Ionisation energy across films with (11-20) faces and the search for a target value

The task is to pick out, from 13 films with (11-20) faces, a crystal whose ionisation energy is 6.839 eV within 0.200 eV. Each candidate is calculated in turn with HSE06@PBE, using GPAW. The crystal structures were relaxed beforehand with a different method, PBE. We already have the band gap of each candidate from earlier calculations. I have listed them here:

| candidate | crystal structure | film | band gap (eV) |
|---|---|---|---|
| KYF4(11-20) | – | 8 Å, K at the surface | 8.4 |
| MgZnSeS(11-20) | P3m1 | 12.1 Å | 3.3 |
| GaInN2(11-20) | R3m | 5.1 Å | 1.4 |
| Li2TaNbO6(11-20) | R-3 | 10.4 Å | 5.1 |
| Al2TeC(11-20) | R3m | 5.5 Å | 0.9 |
| AlInAsP(11-20) | R3m | 8.2 Å | 2.0 |
| ZnCdTe2(11-20) | P3m1 | 6.7 Å | 2.6 |
| MgPbSeS(11-20) | R3m | 6.1 Å | 1.4 |
| ZnTe(11-20) | wurtzite | 6.5 Å | 2.8 |
| CsSbF6(11-20) | R-3 | 12.2 Å | 7.4 |
| AlGa2AsP2(11-20) | P3m1 | 7.9 Å | 1.9 |
| GaInAsP(11-20) | R3m | 8.3 Å | 1.8 |
| K2Pb2SbP(11-20) | P3m1 | 8.9 Å | 0.7 |

The choice was guided by earlier results for films with (11-20) faces, where those with a larger band gap mostly had a higher ionisation energy.

First came MgPbSeS(11-20). Its ionisation energy came out at 5.001 eV.

Since the result is below the target, I moved to a larger band gap and took MgZnSeS(11-20) (3.3 eV), which gave 6.732 eV.

That matches the target of 6.839 eV within the tolerance, so this is the crystal I was looking for. It took two runs to find it.